Among 11 crystals of three elements, one with a Debye temperature of 462.20 K, within 10.00 K, was sought. Each candidate was calculated in turn with PBE in GPAW.

For all candidates the mean atomic mass was known in advance:

```
candidate,structure,mean atomic mass (u)
Hg4Te3Se,P-43m,158.02
ZnHg2Te3,Imm2,141.56
GaAlP2,P-4m2,39.66
HfNiSi,half-Heusler,88.42
LiIn2Pt,Heusler,107.92
VMoC2,P4/mmm,42.73
ZrCdCu2,Heusler,82.68
AlGa2Sb3,I-4m2,88.62
LiMgPd2,Heusler,61.02
Ga2InSb3,P6_3mc,103.26
MoSiAs,P4/nmm,66.32
```

The choice was guided by earlier results for crystals of three elements, in which a higher mean atomic mass mostly went with a lower Debye temperature.

For ZrCdCu2, the first candidate, the Debye temperature came out as 322.73 K. This was too low, so a crystal with a lower mean atomic mass came next: LiMgPd2, whose mean atomic mass was 61.02 u. It gave 303.92 K. Against the rule of thumb, LiMgPd2 took the result further from the target. The mean atomic mass was clearly not the only factor, and the search continued. Being too low, the result pointed to a lower mean atomic mass. GaAlP2 (39.66 u) was calculated next and gave 468.54 K. This was the crystal that was sought, and the search stopped after three runs.